The task is to find the share of Br replaced by I at which MgBr2 (CdI2 type) has a density of 4.477 g/cm³, to within 0.040 g/cm³. The calculations use PBE+D3(BJ) in ABINIT 10.8.3. Only the settings 0, 37.5, 62.5, 87.5 and 100 % are available for runs.

Starting at 37.5 % gives 4.119 g/cm³. Too low, but a single point does not tell the direction. The second run, at 0 %, gives 3.850 g/cm³.

The linear estimate from the last two runs is about 87 %. We use the closest setting, 87.5 %, and get 4.492 g/cm³. The value is close enough to the target, so the search ends after three runs.